Which biaxial strain in the (001) plane brings the minimum direct gap of Na2SO4 (Fddd) to 6.928 eV? We accept results within 0.020 eV. Each run is done with GPAW at the HSE06@PBE level. Structure relaxation was done separately, with r2SCAN. Runs can be done at -1.5, 0, +1.5 and +3 % and nowhere else. Any answer has to come from one of these settings.

At 0 %, the first calculation gives 7.190 eV. Too high so far. We do not yet know which way to move, so we test +3 %. This gives 6.924 eV. That is within the tolerance of the target. The search ends here.